Locating the thickness of a film with (010) faces at which Ga3InSbAs3 (Cm) attains a target ionisation energy

At what thickness of a film with (010) faces does Ga3InSbAs3 (Cm) attain an ionisation energy of 4.854 eV, to within 0.010 eV? Calculations with PBEsol in GPAW are used to answer this. Calculations are available only at the following settings: 4.2, 6.2, 8.3 and 10.4 Å.

Starting at 6.2 Å, one obtains 4.948 eV. As the result exceeds the target and its dependence on the setting is not yet known, a second point is taken at 4.2 Å, which gives 5.145 eV. This step went in the wrong direction, so the search turns to 8.3 Å, on the opposite side. The result is 4.919 eV. The direction of the last step was correct, but its size was insufficient. At 10.4 Å, further along, the result is 4.859 eV. This is within the tolerance around the target, and no further runs are needed. The search required four runs in total.